**WS2 (R3m): finding the biaxial strain in the (10-10) plane for a given maximum zone-centre phonon frequency without LO shift**

Task: determine the biaxial strain in the (10-10) plane for which the maximum zone-centre phonon frequency without LO shift of WS2 (R3m) equals 446 cm⁻¹ to within 1 cm⁻¹, using SevenNet-l3i5+D3(BJ) calculations in SevenNet. Calculations can only be run at the following settings: -2, -1, 0, +1 and +2 %.

Starting at 0 %, the calculation gives 440 cm⁻¹. The value is below the target. With a single run the direction is unknown, so we try −1 %, which gives 443 cm⁻¹. A straight line through the two latest results meets the target near −2.0 %, so the next run is at −2 %: 446 cm⁻¹. That is close enough to the target, so we stop here.

All the runs mentioned so far are given in the table below, in the order of calculation.

\begin{tabular}{lr}
\hline
strain (\%) & max. phonon at Γ, no LO shift (cm⁻¹) \\
\hline
0 & 440 \\
-1 & 443 \\
-2 & 446 \\
\hline
\end{tabular}